The question was at which biaxial strain in the (001) plane the strain normal to the plane of FeAs (Pnma) reached 2.8 %, within 0.2 %. We answered it with PBEsol calculations in VASP. Runs were possible only at -3, -1.5, +1.5 and +3 %.

A first run at -1.5 % came out at 1.3 %.

We had a value that was too low. The physics was clear: a crystal that is stretched in a plane usually gets thinner across it. So -3 % came next. Its result was 2.7 %.

This was within the tolerance. The search stopped.